Dependence of the minimum direct gap of Cs2O (R-3m) on thickness of a film with (11-20) faces

At what thickness of a film with (11-20) faces does Cs2O (R-3m) have a minimum direct gap of 1.119 eV, within 0.004 eV? Calculations with SCAN in VASP answer this. The geometries used here come from an earlier relaxation with r2SCAN. Calculations are available only at the following settings: 4.1, 6.2, 8.2 and 10.3 Å.

A first calculation at 4.1 Å returns 1.030 eV. Too low a value at the very first setting, which lies at one end of the range, leaves settings on one side only. Of these, 8.2 Å is tried next and gives 1.093 eV. The direction was right but the step too small. At 10.3 Å, further on, the result is 1.117 eV. That result meets the target of 1.119 eV within the tolerance, so no further runs are needed.